We need the pressure that brings the lattice parameter b of Zr2TiVSi4 (Pmm2) to 7.27 Å, within 0.01 Å. Runs are made with r2SCAN in VASP 6.6.1. The run grid is fixed at 0, 3, 6, 9 and 12 GPa. Points between these settings cannot be run.

Run 1 at 0 GPa gives 7.43 Å. The value so far is too high. Since pressure usually shortens the lattice parameters, the next setting is 3 GPa. It gives 7.37 Å. A linear estimate puts the target near 8.0 GPa. The run at 9 GPa, the nearest available, gives 7.27 Å. This falls within the tolerance, and the search is done.

All runs are listed below in the order they were made.

| pressure (GPa) | b (Å) |
|---|---|
| 0 | 7.43 |
| 3 | 7.37 |
| 9 | 7.27 |